### A target formation energy among crystals that contain cadmium

We're looking through 13 crystals that contain cadmium for a formation energy of -1.4643 eV/atom, with a tolerance of 0.0700 eV/atom. The formation energy of each candidate is calculated with r2SCAN+rVV10 in VASP as we go.

Here is the mean atomic mass of each candidate, which is already known:

| candidate | structure | mean atomic mass (u) |
|---|---|---|
| Cd4Te3S | Cm | 108.1 |
| CdCuPb2O4 | P4mm | 81.8 |
| CdSnO2 | P4/nmm | 65.8 |
| MgZn2CdSeS3 | Cm | 55.3 |
| Mg2CdCl6 | P-31m | 41.5 |
| Zn2CdSn3O6 | P4mm | 57.9 |
| CdCl2 | P-4m2 | 61.1 |
| MgZn2CdO4 | P4mm | 41.4 |
| CdPbTe2 | P-6m2 | 143.7 |
| CsCdF3 | cubic perovskite | 60.5 |
| MgCdGe2O4 | P4mm | 43.2 |
| CdSnSe2 | P-6m2 | 97.3 |
| CdSnTe2 | P4mm | 121.6 |

Because earlier results for crystals that contain cadmium show a higher mean atomic mass mostly paired with a higher formation energy, the mean atomic mass guides which candidate to try. The first candidate is MgZn2CdSeS3, and it gives -1.0642 eV/atom. The result exceeds the target, and the search turns to a lower mean atomic mass. The choice is MgZn2CdO4, at 41.4 u, which yields -1.4587 eV/atom. That matches -1.4643 eV/atom, so the search ends here after two runs.